The aim here is to find the strain along [0001] under uniaxial stress at which the volume per atom of GaAlAs2 (R3m) reaches 22.890 Å³, within 0.020 Å³. Calculations with PBEsol in GPAW provide the answer. Because runs can only be performed at -1.5, -0.75, 0, +0.75 and +1.5 %, the question comes down to choosing among these settings.

The search begins at 0 %, where the result is 23.000 Å³.

So far the result is too high. Physics offers a guide here: stretching a crystal usually gives it more volume. Following that hint, the next run uses -1.5 % and yields 22.801 Å³.

A linear estimate from the last two runs points to roughly -0.83 %, so the next run uses the nearest available setting, -0.75 %, and yields 22.900 Å³.

The result sits close enough to the target to count as a hit, and the search finishes after three runs.